The question is which of 14 crystals that contain aluminium has a formation energy of −3.38 eV/atom, within 0.10 eV/atom. The formation energy is calculated with PBEsol in VASP 6.6.1, one candidate at a time.

The volume per atom of each candidate is known from earlier calculations and is listed in the following table.

\begin{tabular}{lrr}
\hline
candidate & structure & volume per atom (Å³) \\
\hline
YAlGa4N6 & Cm & 12.101 \\
La5AlO9 & P3m1 & 14.875 \\
Al5Ga2InAs6N2 & Pm & 19.558 \\
Zr3Hf4Al & P-6m2 & 21.094 \\
YMgAl & P-62m & 22.812 \\
Al3SbAsP & Cm & 23.957 \\
AlP & rock salt & 15.961 \\
AlInAg2Te4 & I-4 & 31.429 \\
Al6CoCu2Ag & P3m1 & 14.856 \\
AlW3 & Pm-3n & 15.232 \\
TiTaAl4 & Amm2 & 15.670 \\
Al3Ni2Ru & P-3m1 & 12.268 \\
GaAlSb2 & I-42d & 28.975 \\
ScAlO3 & R3m & 10.364 \\
\hline
\end{tabular}

For crystals that contain aluminium, earlier calculations indicate that the formation energy is mostly higher where the volume per atom is larger. The search made use of this.

A calculation for GaAlSb2, the first candidate, yields −0.11 eV/atom. The result lies above the target, and the search moves to a smaller volume per atom. For ScAlO3 (10.364 Å³) the calculation yields −3.35 eV/atom. Its result meets the target of −3.38 eV/atom within the tolerance, which identifies it as the crystal sought.